One at a time, 15 crystals of space group P-3m1 are calculated with PBEsol in VASP 6.6.1 until one reaches a density of 12.5 g/cm³, within 0.4 g/cm³.

Known mean atomic masses of the candidates:

```json
[
  {"candidate": "KBr", "mean atomic mass (u)": 59.50},
  {"candidate": "TiSi", "mean atomic mass (u)": 37.98},
  {"candidate": "Mg2NCl", "mean atomic mass (u)": 24.52},
  {"candidate": "Ti2TeSe", "mean atomic mass (u)": 75.58},
  {"candidate": "Au3RhAs2", "mean atomic mass (u)": 140.61},
  {"candidate": "Na2AgBr3", "mean atomic mass (u)": 65.59},
  {"candidate": "MoS2", "mean atomic mass (u)": 53.36},
  {"candidate": "K2LiBr3", "mean atomic mass (u)": 54.14},
  {"candidate": "MgPt2O3", "mean atomic mass (u)": 77.08},
  {"candidate": "Mg2H2O3", "mean atomic mass (u)": 14.09},
  {"candidate": "MgSn2Se3", "mean atomic mass (u)": 83.11},
  {"candidate": "BeGe2O3", "mean atomic mass (u)": 33.71},
  {"candidate": "Rb", "mean atomic mass (u)": 85.47},
  {"candidate": "GeSb4Te7", "mean atomic mass (u)": 121.07},
  {"candidate": "Si2Ge", "mean atomic mass (u)": 42.93}
]
```

In earlier results for crystals of space group P-3m1, those with a higher mean atomic mass mostly have a higher density. The choice of candidate follows this trend.

First calculated is KBr: 2.8 g/cm³. Since the result lies below the target, Au3RhAs2 comes next, with a higher mean atomic mass of 140.61 u. Its value is 12.7 g/cm³. This crystal fits the target, and no further candidates are needed.